## Search for the share of Hg replaced by Cd at which HgS (zinc blende) reaches a set entropy at 298 K

I want to find the share of Hg replaced by Cd at which HgS (zinc blende) has an entropy at 298 K of 38.14 J/(K·mol of atoms), within 0.40 J/(K·mol of atoms). For this, I run PBEsol calculations in VASP 6.6.1. The protocol allows runs at 0, 25, 50, 75 and 100 % and at no other settings.

The first run, at 25 %, gives 41.84 J/(K·mol of atoms).

The value is too high, but I do not yet know the direction. At 50 %, I obtain 39.93 J/(K·mol of atoms).

I estimate the target at about 73 % with a straight line through the previous two runs. Running at 75 %, the nearest setting, I obtain 38.05 J/(K·mol of atoms).

The result lies within the tolerance. I end the search after three runs.